Task: find the biaxial strain in the (001) plane at which TaC (rock salt) has a basal-plane product of resistivity and mean free path of 6.786 ×10⁻¹⁶ Ω m² (tolerance 0.020 ×10⁻¹⁶ Ω m²). Calculations are run with PBEsol in VASP 6.6.1. Only the settings -1.6, -0.8, +0.8 and +1.6 % are available for calculation.

A first run at +0.8 % gives 6.975 ×10⁻¹⁶ Ω m². This is too high. The direction is not known from one run, so a second run is made at -0.8 %. It gives 6.785 ×10⁻¹⁶ Ω m². The value is within the tolerance, and the search was stopped here, after two runs.